## Finding the biaxial strain in its plane at which ZnHgBr4 (single layer) attains a target electron affinity

This section determines the biaxial strain in its plane at which ZnHgBr4 (single layer) has an electron affinity of 4.71 eV, to within 0.01 eV, using PBEsol calculations in GPAW 26.7.0. Only a fixed set of settings could be run, namely 0, +1.2, +2.4 and +3.6 %.

The starting point was 0 %, where the value came out as 4.66 eV. Since the first result, taken at the outermost setting, was too low, only one direction was left to explore. The next run used +1.2 % and returned 4.71 eV. This falls within the tolerance, and the search was complete.